This entry seeks the share of Se replaced by S at which VTl3Se4 (I-43m) has a volume per atom of 27.86 Å³. A deviation of 0.09 Å³ is accepted. The runs use MACE-MPA-0 in MACE. Runs are available only at the following settings: 0, 25, 50 and 75 %.

Run one is at 0 %. It gives 29.67 Å³.

The first setting tried was the outermost one available. The value it produced was too high. Only one direction is left open. The next run uses 25 % and returns 29.06 Å³.

A straight line through the two latest points reaches the target at roughly 74 %. The setting 75 % comes closest. The run there gives 27.92 Å³.

This value counts as a match for the target of 27.86 Å³. The search ends here.